# Finding the pressure that gives ZrTiO4 (R-3m) a chosen lattice parameter a

At which pressure does the lattice parameter a of ZrTiO4 (R-3m) reach 3.5228 Å, within 0.0080 Å? We answer this with calculations using rigid-ion Morse in LAMMPS. Runs can be done at 0, 5, 10 and 20 GPa, and at no other setting.

Starting at 5 GPa, the calculation gives 3.5658 Å. At this point the result is too high. It is known that pressure usually shortens the lattice parameters. Applying this, the next setting is 20 GPa, and the run gives 3.5057 Å.

The results at 5 GPa and 20 GPa enclose the target. A run at 10 GPa, between them, gives 3.5438 Å. The target of 3.5228 Å lies between the results of 10 GPa and 20 GPa. These two settings are neighbours, so there is nothing left to try between them, and neither result is within the tolerance. The closer result belongs to 20 GPa, at 3.5057 Å. By linear interpolation, the target would be reached at about 15.5 GPa.